Mean nearest-neighbour distance of BeCu2GeTe4 (I-4) as a function of share of Te replaced by Se

Sought here is the share of Te replaced by Se at which BeCu2GeTe4 (I-4) attains a mean nearest-neighbour distance of 2.3521 Å, within 0.0100 Å, as calculated with PET-OMat-S in UPET. Only the following settings are available for the runs: 0, 25, 50, 75 and 100 %.

The first run, at 50 %, gives 2.3878 Å. With the value above the target and only one run so far, a second run at 25 % is needed. It yields 2.4065 Å.

Drawing a straight line through the last two results puts the target near 98 %, so the next run is at 100 %. It gives 2.3205 Å. From a linear estimate through the last two runs, the target lies at about 72 %. The closest setting, 75 %, gives 2.3472 Å. That is close enough to 2.3521 Å, so the search stops after four runs.